The task is to identify which of 10 crystals of space group P3m1 that contain oxygen has an effective electron mass of 0.125 mₑ, within 0.030 mₑ. The effective electron mass is calculated for one candidate at a time with PBE in VASP 6.6.1. The table below lists the minimum direct gap of each candidate, as known from earlier calculations.

```json
[
  {"candidate": "Zn5GeO6", "minimum direct gap (eV)": 0.82},
  {"candidate": "MgZn4GeO6", "minimum direct gap (eV)": 1.01},
  {"candidate": "MgZnCd2O4", "minimum direct gap (eV)": 0.39},
  {"candidate": "La2LuScO6", "minimum direct gap (eV)": 3.67},
  {"candidate": "BaSrCaMgGe2O8", "minimum direct gap (eV)": 3.62},
  {"candidate": "SiGe3O8", "minimum direct gap (eV)": 2.83},
  {"candidate": "ZrSi2GeO8", "minimum direct gap (eV)": 3.92},
  {"candidate": "CaZn3Cd2O6", "minimum direct gap (eV)": 0.47},
  {"candidate": "ZnGeO2", "minimum direct gap (eV)": 0.54},
  {"candidate": "KLiSO", "minimum direct gap (eV)": 0.70}
]
```

Earlier results for crystals of space group P3m1 that contain oxygen show that those with a larger minimum direct gap mostly have a larger effective electron mass. This guides the choice of the next candidate.

The search begins with SiGe3O8. Its effective electron mass is calculated as 0.379 mₑ. The result lies above the target, so MgZn4GeO6 is taken next because of its smaller minimum direct gap of 1.01 eV. It gives 0.234 mₑ. With the result too high, a candidate with a smaller minimum direct gap is selected, namely ZnGeO2 at 0.54 eV. It yields 0.360 mₑ. Contrary to the rule of thumb, the result for ZnGeO2 is further from the target than before. This shows that the minimum direct gap is not all that matters, and the search goes on. Since the result exceeds the target, the next candidate should have a smaller minimum direct gap. This is MgZnCd2O4 (0.39 eV), which gives 0.111 mₑ. This is the crystal that was sought, and the search ends.